Consider In (I4/mmm). Calculations with HSE06 in the unnamed plane-wave code are used to find the share of In replaced by Ga at which its lattice parameter a equals 3.11 Å, to within 0.02 Å. Only the settings 0, 37.5, 50, 87.5 and 100 % are open to calculation, so the search proceeds over this list alone.

Starting at 0 %, we find 3.26 Å. With the first setting taken from one end of the range, the value it gives is too high, and so the search can only continue in one direction. Moving on to 37.5 %, we obtain 3.14 Å. A linear estimate from the last two points puts the target at roughly 47 %, so the next run is at 50 %, the nearest setting we can use. It yields 3.10 Å. The result lies within the tolerance, and the search for 3.11 Å is complete after three runs.